At what strain along [001] under uniaxial stress does Si8GeC7 (Pm) reach a volume per atom of 11.49 Å³, to within 0.02 Å³? To find out, we run PET-OMAD-S calculations in UPET at several settings. Only the following settings are available for runs: -2.4, -1.2, 0, +1.2 and +2.4 %.

The first run, at 0 %, gives 11.38 Å³.

We know that stretching a crystal usually gives it more volume. With the current value too low, the workflow steps to +2.4 % and obtains 11.57 Å³.

A straight line through the last two runs reaches the target at about +1.4 %. The nearest available setting is +1.2 %, which gives 11.48 Å³.

This meets the target within the tolerance. The search took three runs in total.